Among 9 crystals that contain germanium, we search for one with a maximum zone-centre phonon frequency without LO shift of 1048.02 cm⁻¹ within 30.00 cm⁻¹. Candidates are computed one by one using PET-OMAD-S in UPET 0.3.1.

As a starting point, the table below gives the mean nearest-neighbour distance of each candidate from earlier calculations.

```
candidate           mean nearest-neighbour distance (Å)
GeSn5N8 (F-43m)                                    2.05
TaGe2 (I4/mmm)                                     2.75
PdPt3Si2Ge2 (Pm)                                   2.44
Ti2Pt2SiGe (P-4m2)                                 2.54
LaAlGe (P-6m2)                                     2.75
WGeO5 (Amm2)                                       1.86
GeO2 (C222_1)                                      1.74
Ge4TeS3 (R-3m)                                     2.72
HfGe5N8 (Pm)                                       1.85
```

Among crystals that contain germanium, a larger mean nearest-neighbour distance has mostly gone with a lower maximum zone-centre phonon frequency without LO shift in earlier results. The choice of candidates follows this trend. We begin with Ge4TeS3, obtaining 243.25 cm⁻¹. Since the value is too low, GeO2 is tried next, having a smaller mean nearest-neighbour distance of 1.74 Å. It yields 1029.14 cm⁻¹. Matching the target of 1048.02 cm⁻¹, this crystal is the one sought, found after two runs.